For TiO2 (I4_1/amd), the aim was to find the biaxial strain in the (001) plane at which the minimum direct gap reaches 2.28 eV, to within 0.01 eV. The calculations were made with LDA in FLEUR. The structures were not relaxed in these calculations but had been relaxed with PBEsol before. Only the settings 0, +1, +2 and +3 % can be run, and no values in between.

At 0 %, the first calculation gave 2.38 eV. With the extreme setting of the first run giving too high a result, every remaining candidate lay on a single side of it. Of these, +1 % was tried next, and the calculation returned 2.32 eV. On a straight line through the two latest runs, the target falls at about +1.7 %. The run at +2 %, the closest available, gave 2.28 eV. As this is within the tolerance, no further runs were needed. The search took three runs in total.